Which of 12 films with (100) faces that contain oxygen has an ionisation energy of 7.620 eV, within 0.200 eV? We calculate the ionisation energy one candidate at a time with PBEsol in the unnamed code. We start from the band gap of each candidate, known from earlier calculations:

```
candidate         crystal structure                    film  band gap (eV)
HfVO4(100)                     P2_1                   4.8 Å            0.2
LaTaO4(100)                   I-4m2                   6.0 Å            1.9
Ba2SnPbO6(100)                 I4/m                   5.9 Å            1.1
NbAlO4(100)                    P2_1                  14.6 Å            2.6
Zr2SO3(100)                       –  10 Å, S at the surface            1.3
GeO2(100)                    rutile                  17.7 Å            1.9
Ba2Cu2O3(100)                  C2/m                   6.5 Å            1.7
TiO2(100)                    P2_1/c                   4.7 Å            2.4
MgSb2O6(100)               P4_2/mnm                   9.4 Å            1.8
LaBiTeO2(100)                  I4mm                   6.1 Å            0.2
BeO(100)                   P4_2/mnm                  11.5 Å            5.9
Sr2Ca2BiSbO(100)               I4mm                   4.8 Å            0.6
```

Earlier results for films with (100) faces that contain oxygen point to a trend. A larger band gap mostly comes with a higher ionisation energy, so we pick candidates accordingly. The first candidate is LaBiTeO2(100), with an ionisation energy of 4.475 eV. That's too low, so next is a crystal with a larger band gap: NbAlO4(100), at 2.6 eV. It gives 7.514 eV. This crystal meets the target, and the search ends after two runs.